We seek, among 15 crystals of space group P3m1 that contain nitrogen, a crystal with a density of states near the Fermi level of 0.74 states/eV per atom. A deviation of 0.02 states/eV per atom is accepted. Each candidate is calculated separately with LDA, using Quantum ESPRESSO.

For every candidate, the mean atomic mass is already known. The table lists it.

| candidate | mean atomic mass (u) |
|---|---|
| Al3Sb2N | 56.41 |
| TaWN2 | 98.20 |
| Ga4AsN3 | 49.48 |
| RuWN2 | 78.23 |
| ZrHfAlN3 | 56.45 |
| TaNbN | 95.95 |
| Al3SbN2 | 38.45 |
| Ta2VCN2 | 75.48 |
| HfTaAlN3 | 71.41 |
| ZrHfTaN3 | 82.11 |
| HfTiTaN3 | 74.89 |
| HfMoCN | 75.11 |
| AlGa3PN3 | 38.64 |
| Ga3As2N | 62.17 |
| HfMoN | 96.15 |

For crystals of space group P3m1 that contain nitrogen, earlier results indicate that the mean atomic mass and the density of states near the Fermi level tend to rise together. This informs which candidate to try.

The starting candidate is AlGa3PN3. The value obtained is 0.05 states/eV per atom.

The result lies below the target. We therefore turn to a crystal with a higher mean atomic mass: HfMoN, at 96.15 u. Its value is 0.30 states/eV per atom.

Too low. We move to a higher mean atomic mass and select TaWN2, with 98.20 u. There the value is 0.75 states/eV per atom.

This crystal meets the requirement, and the search ends.